We have 12 crystals that contain tungsten and want one with a density of states near the Fermi level of 0.44 states/eV per atom, allowing 0.02 states/eV per atom. Calculations with mBEEF in VASP are made for one candidate at a time.

Earlier calculations give the following values of mean nearest-neighbour distance for the candidates.

```
candidate	structure	mean nearest-neighbour distance (Å)
ZrHf2WN4	P3m1	2.187
W2P3	P-6m2	2.309
TaNbW2	Heusler	2.763
Al2W5Mo	P-4m2	2.533
Zr2WSi2	P4/mbm	2.543
WMo3	Immm	2.713
IrWO4	Cmmm	1.965
Al2W3Mo3	R32	2.532
Al3W	I4/mmm	2.684
Ti3WC4	I4/mmm	2.149
TiAl2W5	P-4m2	2.535
Nb4WC2N3	P-6m2	2.205
```

Earlier results for crystals that contain tungsten show that those with a larger mean nearest-neighbour distance mostly have a higher density of states near the Fermi level. We use this to guide the choice.

The search opens with IrWO4. Its density of states near the Fermi level is 0.24 states/eV per atom.

The value lies below the target. Moving to a larger mean nearest-neighbour distance, we calculate Nb4WC2N3, whose mean nearest-neighbour distance is 2.205 Å, and get 0.34 states/eV per atom.

The last two results, joined by a straight line, reach the target at a mean nearest-neighbour distance of roughly 2.445 Å. Al2W3Mo3, with 2.532 Å, is the nearest candidate left, and its result is 0.43 states/eV per atom.

This value is within the tolerance, so this crystal is the one we wanted.